Search over share of O replaced by S for TiO2 (rutile): the lattice parameter a should come to 5.355 Å within 0.060 Å. Calculations: SevenNet-l3i5, SevenNet. The available settings are 0, 25, 50 and 100 %, and no runs can be made at other values.

Run 1 at 0 % yields 4.650 Å.
The first run used a setting at one end of the available range, and its value came out too low. Only settings on one side remain, so the next run uses 50 %. It gives 5.336 Å.
That lies close enough to the target of 5.355 Å, and the search stops here after two runs.